### Screening crystals that contain niobium for a target formation energy

We sought, among 10 crystals that contain niobium, a crystal with a formation energy of -0.4897 eV/atom to within 0.0600 eV/atom. Candidates were calculated one after another with r2SCAN using GPAW 26.7.0. The known values of the mean atomic mass for the candidates are given in the following table.

| candidate | structure | mean atomic mass (u) |
|---|---|---|
| Ta3NbSe10 | Pmm2 | 101.8 |
| LuNb2AlO8 | Cm | 43.0 |
| TaNb2C3 | C2/m | 67.1 |
| TaNbC2 | Pmm2 | 74.5 |
| Ti2NbN3 | Pmmn | 38.4 |
| TaNbRe2 | C2/m | 161.6 |
| Zr2Ta3NbN3 | Cm | 95.6 |
| HfTiNb2Si4 | Pm | 65.6 |
| HfNbCr2Mo4 | P4/mmm | 94.9 |
| TiNbGe2 | Cmmm | 71.5 |

The choice of candidates was guided by earlier results for crystals that contain niobium, in which a higher mean atomic mass mostly goes with a higher formation energy.

The first candidate, TaNbRe2, gives a formation energy of -0.2176 eV/atom. As the result exceeds the target, we turned to a crystal with a lower mean atomic mass, namely Ta3NbSe10 (101.8 u), which yields -0.4947 eV/atom. As this value matches the target within the tolerance, the search ends with this crystal, after two runs in total.